## Locating a desired effective hole mass among crystals of space group P3m1

Here the aim was an effective hole mass of 0.68 mₑ, within 0.01 mₑ, among 11 crystals of space group P3m1. Each candidate was calculated in turn at the MS2 level in GPAW 26.7.0. Prior to these calculations, all structures were relaxed with PBE. Values of the minimum direct gap from earlier calculations are available for all candidates and are collected in the table below.

```
candidate,minimum direct gap (eV)
Al3SbAsP,1.15
Mg3Zn2CdSe6,1.61
Mg3Zn2CdTe6,1.35
Al3As2P,2.59
MgZnCdTe3,1.25
GaAlAs2,1.23
AlB2SbP2,1.39
MgZnCdS3,2.05
Zn2SeS,1.73
Mg5HgTe4Se2,0.97
Mg3Zn2CdS6,2.30
```

Earlier results for crystals of space group P3m1 show that those with a larger minimum direct gap mostly have a larger effective hole mass, and this trend guided the choice of candidates.

We began with Mg3Zn2CdSe6, whose effective hole mass comes out as 0.51 mₑ.

With the value below the target, we turned to Mg3Zn2CdS6, whose minimum direct gap is larger at 2.30 eV, giving 0.67 mₑ.

With this result within the tolerance, the crystal meets the target of 0.68 mₑ, and no further candidates were examined.